The aim is to find the biaxial strain in the (001) plane at which the mean nearest-neighbour distance of CaCdSn2 (P4/mmm) reaches 3.246 Å, within 0.001 Å. This is determined by calculations with revTPSS in VASP. The set of admissible settings is restricted to -1.2, 0, +1.2 and +2.4 %.

At +2.4 %, the starting point, the calculation returns 3.265 Å.

The present value is too high. As stretching a crystal usually moves its atoms apart, the appropriate next setting is 0 %. The calculation at this setting gives 3.250 Å.

Fitting a straight line to the two most recent runs gives an estimate of about -0.6 %. The nearest setting that can be used is -1.2 %, where the result is 3.246 Å.

This is sufficiently close to 3.246 Å, and the search concludes at this point.